# Na2GaCoO4 (P-3m1): setting the change in volume per atom with the pressure

Using PBE in VASP, we look for the pressure that brings the change in volume per atom of Na2GaCoO4 (P-3m1) to -3.6 %, with a tolerance of 0.4 %. The available settings are limited to 5, 10, 15 and 20 GPa.

The first calculation is done at 10 GPa. It comes out at -6.6 %. Too low so far. To see which way the value moves, we make a second run at 15 GPa, which gives -9.2 %.

A linear estimate from the last two runs points to about 4.2 GPa. The nearest setting we can use is 5 GPa, and it gives -3.6 %. The result falls within the tolerance, so the search is finished after three runs.